## Tuning the mean nearest-neighbour distance of Pb6Se5S (C2/m) by pressure

Here we look for the pressure at which the mean nearest-neighbour distance of Pb6Se5S (C2/m) equals 3.0178 Å, within 0.0040 Å, based on PBE calculations in VASP 6.6.1. Runs are available only at the following settings: 0, 1, 2 and 4 GPa.

Starting at 0 GPa, the calculation gives 3.0591 Å. So far the result is too high. It is known that pressure usually brings the atoms closer together, which points the search toward 1 GPa. That run gives 3.0390 Å.

The last two runs, joined by a straight line, give an estimate of about 2.1 GPa. The next run therefore goes to 2 GPa, the nearest available setting, giving 3.0205 Å. This is close enough to 3.0178 Å, so no further runs are needed.